## Which of the sheets that contain hydrogen has the wanted ionisation energy

From 12 sheets that contain hydrogen, find one with an ionisation energy of 5.88 eV, to within 0.08 eV. Candidates are calculated singly with r2SCAN+D3(BJ) in VASP 6.6.1.

The band gap of each candidate is known from earlier calculations:

```
candidate          form  band gap (eV)
ScHO2      single layer            4.7
MgAl2H8        3 layers            5.3
Mg2H2O3        2 layers            3.4
LiHO           5 layers            4.6
AlHO2          2 layers            5.2
CaH2O2         2 layers            4.5
SnH4N2F2   single layer            4.3
CdH2O2         3 layers            2.5
SiH            5 layers            2.3
ZnCdH4O4   single layer            2.8
MgH2O2         2 layers            4.1
MgCdH4O4       2 layers            3.1
```

Since earlier results for sheets that contain hydrogen mostly pair a larger band gap with a higher ionisation energy, this trend directs the search.

First comes CaH2O2. Its ionisation energy is 5.12 eV. Since the value is too low, the search moves to a larger band gap. The choice is AlHO2 (5.2 eV), which gives 5.89 eV. That matches the target of 5.88 eV, and the search stops after two runs.